For TaC (rock salt), which pressure gives a change in volume per atom of -2.46 %? Within 0.10 % is close enough. Calculations with PBE in Quantum ESPRESSO will tell. The available settings are 2.5, 5, 7.5 and 10 GPa. No others can be run.

To begin, we take 5 GPa. This yields -1.49 %. That is too high. A second point is needed to see the trend. At 2.5 GPa the value is -0.76 %. On a straight line through the last two results, the target lies at about 8.3 GPa. At 7.5 GPa, the nearest available setting, we get -2.19 %. Closer, but not there yet. Going further, to 10 GPa, gives -2.87 %. The target of -2.46 % lies between the results for 7.5 GPa and 10 GPa. These are neighbouring settings. Neither result is within the tolerance. The closest is 7.5 GPa, at -2.19 %. A straight line between the two reaches the target at about 8.5 GPa.